# Search over pressure for a target mean nearest-neighbour distance of LiInPI (R3m)

I wanted to find the pressure at which LiInPI (R3m) had a mean nearest-neighbour distance of 2.6715 Å, to within 0.0010 Å, and ran PBEsol calculations in GPAW to find it. I was limited to runs at 0, 0.5, 1 and 2 GPa, so no intermediate settings were tried.

Starting at 0 GPa, I got 2.6990 Å.

With the result too high, I used the fact that pressure usually brings the atoms closer together to pick the side of the next step. 1 GPa gave 2.6900 Å.

The step was in the right direction but too small. Going further to 2 GPa gave 2.6713 Å.

Since that was close enough to 2.6715 Å, no further runs were needed.

An interpolation between the calculated points gave about 1.989 GPa for exactly 2.6715 Å.